We sought the share of S replaced by Se at which the volume per atom of Cu3AsS4 (P-43m) reaches 20.643 Å³, within 0.200 Å³, using HSE06 calculations in the unnamed plane-wave code. Runs are available at 0, 25, 50, 75 and 100 % and at no other settings.

The initial setting of 100 % results in 21.609 Å³.

Since the first run was made at an extreme setting and the value obtained was too high, the remaining settings all lie on one side. Of these, 75 % is the next, and it gives 20.760 Å³. This meets the target within the tolerance, and the search is therefore complete.